# Screening mercury-doped crystals by change in volume per atom

Which of 11 mercury-doped crystals has a change in volume per atom of 1.473 %, within 0.090 %? We calculate the change in volume per atom for one candidate at a time with PBEsol in the unnamed code.

For each candidate, the distance to the site's neighbours is available from previous calculations and is listed below.

```
candidate,crystal structure,defect,mean distance to neighbours (Å)
Al6SbAs5,P3m1,"Hg-doped, cell of 48 atoms",2.5967
EuAl2GaAs,P3m1,"Hg-doped, cell of 30 atoms",2.9071
AlAgS2,P3m1,"Hg-doped, cell of 36 atoms",2.6563
Mg3Zn3SeS5,P3m1,"Hg-doped, cell of 36 atoms",2.5870
AlGa2InSe6,R3,"Hg-doped, cell of 30 atoms",2.7607
SiB3,Imma,"Hg-doped, cell of 64 atoms",2.2249
ZnTe,wurtzite,"Hg-doped, cell of 36 atoms",2.7816
Na2H6SeSO10,P1,"Hg-doped, cell of 40 atoms",2.6570
Al2O3,R-3c,"Hg-doped, cell of 70 atoms",2.1947
SrTe,rock salt,"Hg-doped, cell of 32 atoms",3.1785
BP,wurtzite,"Hg-doped, cell of 72 atoms",2.3147
```

For mercury-doped crystals, earlier results suggest that the change in volume per atom is mostly smaller where the distance to the site's neighbours is larger. We let this guide the search.

Hg-doped SiB3 goes first, with a change in volume per atom of 2.856 %. The result is above the target, so we pick a crystal with a larger distance to the site's neighbours. Hg-doped Mg3Zn3SeS5, at 2.5870 Å, gives 1.461 %. The value agrees with the target within the tolerance, and the search is complete after two runs.